The target is a density of 16.96 g/cm³ for CoIr (R-3m), with a tolerance of 0.03 g/cm³. Runs with PBEsol in VASP are made at different values of the biaxial strain in the (11-20) plane until it is met. The accessible settings are limited to -2.4, -1.6, -0.8 and 0 %.

A first run at 0 % gives 16.76 g/cm³. Because stretching a crystal usually lowers its density, the search can respond to a value that is too low in a definite way. It continues with −1.6 %. That run gives 17.14 g/cm³. A linear estimate from the last two results points to about −0.84 %. The closest setting that can be used is −0.8 %. It yields 16.95 g/cm³. This result is within the tolerance. No further run is needed.